PBE calculations in SIESTA are used to find at which strain along [001] under uniaxial stress the effective electron mass of ZrSi3O8 (Fmm2) equals 0.98 mₑ, within 0.01 mₑ. The accessible settings are limited to -3, -2, -1 and 0 %, and no intermediate values can be run.

The first run, at 0 %, gives 1.17 mₑ. With the first run at the end of the available range and its result too high, all remaining candidates lie on one side. -1 % is tried next and gives 1.11 mₑ. The last two runs, joined by a straight line, put the target near -3.2 %. -3 % is the closest available setting and gives 0.98 mₑ. This is within the tolerance of the target, and the search ends.